For CrWB2 (Amm2), the density depends on the biaxial strain in the (100) plane. Using LDA in VASP, we search for the biaxial strain in the (100) plane that gives 11.9 g/cm³, within 0.1 g/cm³. Consider only -1.2, 0, +1.2 and +2.4 %, since runs at any other setting are not possible here.

The first run, at +1.2 %, gives 11.5 g/cm³. With the value too low, the next setting is chosen on the side indicated by the fact that stretching a crystal usually lowers its density. This is -1.2 %, and the result is 11.9 g/cm³. The value is accepted. In total, two runs were made.